### Looking through single layers for a target value of electron affinity

Target: an electron affinity of 6.516 eV, within 0.050 eV, for one of 11 single layers. Calculations are done one at a time with rev-vdW-DF2 in CP2K. Structures used here were first relaxed at the PBE+D3(BJ) level.

Each candidate already has a calculated band gap. These are:

```
candidate   band gap (eV)
ZrHfSn2S8            1.30
ZrSe3                0.24
InSe                 1.61
ZrHf2Se6             0.47
BiSbTe2Se            0.81
Hf3Se5S              0.69
W2MoS6               1.86
MoS2                 1.80
ZrSnS4               0.20
As2Se3               0.79
ZrHf2Se4S2           0.56
```

For single layers, earlier results link a larger band gap with a smaller electron affinity in most cases. Candidates are picked with this in mind.

Starting with Hf3Se5S, the electron affinity comes out at 5.116 eV.

To bring the value up, ZrSnS4 is chosen (band gap 0.20 eV, smaller). Result: 6.551 eV.

This is the crystal that was looked for, so the search stops here.